The biaxial strain in the (100) plane at which the density of states near the Fermi level of Ti2NbWO8 (Pm) reaches 0.45 states/eV per atom, within 0.01 states/eV per atom, was sought by calculations at the PBEsol level with VASP. Calculations can be performed only at the following settings: 0, +1.2, +2.4 and +3.6 %.

The first run, at 0 %, gave 0.43 states/eV per atom. A value below the target was obtained in the first run, which used a setting at one end of the range. The search is therefore continued on the one remaining side, with +2.4 %. The result is 0.48 states/eV per atom. According to a straight line through the last two runs, the target lies at about +1.0 %. The closest setting available, +1.2 %, gave 0.45 states/eV per atom. The tolerance is met, and the search is concluded with three runs in total.